**Tuning the band gap of Si2GeN4 (P2_1/m) by biaxial strain in the (001) plane**

At what biaxial strain in the (001) plane would the band gap of Si2GeN4 (P2_1/m) reach 3.451 eV, within 0.020 eV? Calculations with PBE+D3 in SIESTA were used to find out. All crystal structures had been relaxed beforehand using PBE. Only a fixed set of settings was available for the simulations: -1.6, -0.8, 0, +0.8 and +1.6 %.

A first calculation at 0 % yielded 3.544 eV.

The value was above the target, but one run gave no direction, so the next was made at +0.8 %, giving 3.449 eV.

That was close enough to 3.451 eV, and the search ended after two runs.

Interpolated from the runs, the setting for exactly 3.451 eV came out at about +0.783 %.